Task: find the biaxial strain in the (001) plane at which the mean nearest-neighbour distance of Zr2Ru3MoSi3 (Amm2) reaches 2.515 Å, within 0.001 Å. Each trial is a PET-OMAD-S calculation in UPET 0.3.1. The settings that can be run are -0.75, 0, +0.75 and +1.5 %, and nothing in between.

Starting at +0.75 %, the result is 2.513 Å.

So far the result is too low, and it is known that stretching a crystal usually moves its atoms apart. The search therefore continues with +1.5 % and obtains 2.515 Å.

The target of 2.515 Å is now met within the tolerance, and the search is complete.